Here we search among crystals. There are 10 films with (001) faces to choose from. We want a density of states near the Fermi level of 2.08 states/eV per atom (within 0.07 states/eV per atom). Each calculation uses the unnamed code with r2SCAN+SOC and covers one candidate. Each candidate's mean nearest-neighbour distance is known from earlier calculations. The table lists them.

| candidate | crystal structure | film | mean nearest-neighbour distance (Å) |
|---|---|---|---|
| HfTa2C3(001) | I4/mmm | 13.5 Å | 2.1922 |
| HfTi4N4(001) | I4/m | 6.3 Å | 2.0566 |
| Pt(001) | fcc | 5.9 Å | 2.7413 |
| Pd(001) | fcc | 5.8 Å | 2.7427 |
| AlAu2(001) | – | 9 Å, Au at the surface | 2.7129 |
| Cu3Sn(001) | Pmmn | 14.3 Å | 2.5919 |
| Ta4NbC4(001) | I4/m | 4.4 Å | 2.1483 |
| ThB12(001) | Fm-3m | 11.3 Å | 1.7849 |
| Y(001) | – | 10 Å, Y at the surface | 3.4739 |
| Nb2W(001) | I4/mmm | 9.7 Å | 2.7468 |

In earlier results for films with (001) faces, mean nearest-neighbour distance and density of states near the Fermi level mostly rise together. So we pick candidates by their mean nearest-neighbour distance.

1. We start with HfTa2C3(001). The result is 0.30 states/eV per atom.
2. With the result below the target, the search moved to Y(001), whose mean nearest-neighbour distance is larger at 3.4739 Å, and obtained 2.30 states/eV per atom.
3. Too high, so the next pick has a smaller mean nearest-neighbour distance. That is Pd(001), at 2.7427 Å, and it comes out at 2.04 states/eV per atom.

So this is the crystal that matches the target of 2.08 states/eV per atom. The search ends.